We search 10 crystals of space group P-3m1 for a maximum atomic spin moment of 0.693 μB. The tolerance is 0.030 μB. Candidates are calculated one at a time with PBE+D3(BJ) in GPAW 26.7.0. Earlier calculations give the mean nearest-neighbour distance of each candidate. The table lists these values.

| candidate | mean nearest-neighbour distance (Å) |
|---|---|
| Hf3V2Te10 | 2.80 |
| Nb3VSe4S4 | 2.49 |
| VReS4 | 2.37 |
| VSnSe4 | 2.61 |
| Ti2VSnSe8 | 2.58 |
| VPtSe4 | 2.51 |
| VSn3Se4S4 | 2.59 |
| NbReS4 | 2.42 |
| VMoS4 | 2.37 |
| Hf2VSnSe8 | 2.64 |

Earlier results on crystals of space group P-3m1 help here. Where the mean nearest-neighbour distance is larger, the maximum atomic spin moment is mostly larger. The next candidate is chosen on this basis.

We calculate Ti2VSnSe8 first. Its maximum atomic spin moment is 1.192 μB.

Too high. The next choice is NbReS4, whose mean nearest-neighbour distance is smaller, at 2.42 Å. Its result is 0.334 μB.

Drawing a straight line through the last two results gives about 2.49 Å for the mean nearest-neighbour distance. Of those left, Nb3VSe4S4 (2.49 Å) is nearest: 0.684 μB.

This is the crystal we were looking for. Its result matches the target, 0.693 μB.